We determine, with PET-OMat-S in UPET, the shear strain between [0001] and [11-20] at which Al2O3 (R-3c) attains a mean nearest-neighbour distance of 1.866 Å to within 0.001 Å. The accessible settings are restricted to 0, +1.5, +3 and +4.5 %.

The run at 0 % returns 1.874 Å. The first run, at an extreme setting, gave a value too high, so only settings on one side remain. +1.5 % is next and gives 1.870 Å.

Linear estimation puts the target at about +3.0 %. The nearest setting available is +3 %, giving 1.866 Å. This satisfies the tolerance, and the search is complete after three runs.